Task: find the biaxial strain in the (0001) plane at which the effective hole mass of Mo4Se7S (P3m1) reaches 1.120 mₑ, within 0.008 mₑ. We answer this with PBE+D3(BJ) calculations in VASP 6.6.1. Only the settings -0.5, 0, +0.5 and +1 % can be used for the runs.

First we calculate at 0 %. This gives 1.073 mₑ. This is too low. One run does not show which way to go. So we make a second run at +0.5 %. It gives 0.999 mₑ. A straight line through the last two runs reaches the target at about −0.32 %. The nearest available setting is −0.5 %. It gives 1.123 mₑ. This is within the tolerance, so the search ends.